## Determination of the strain along [1-100] under uniaxial stress at which CaZnFe4O8 (R3m) reaches a target mean nearest-neighbour distance

Objective: find the strain along [1-100] under uniaxial stress at which the mean nearest-neighbour distance of CaZnFe4O8 (R3m) reaches 1.9907 Å within 0.0008 Å. Each run is a SevenNet-0 calculation in SevenNet. Runs are available only at the following settings: -4.5, -3, -1.5 and 0 %.

First run: setting -3 %, result 1.9959 Å. The current result is too high. It is known that stretching a crystal usually moves its atoms apart. Accordingly, -4.5 % is chosen next. Result: 1.9912 Å. This is within the tolerance, and the search ends.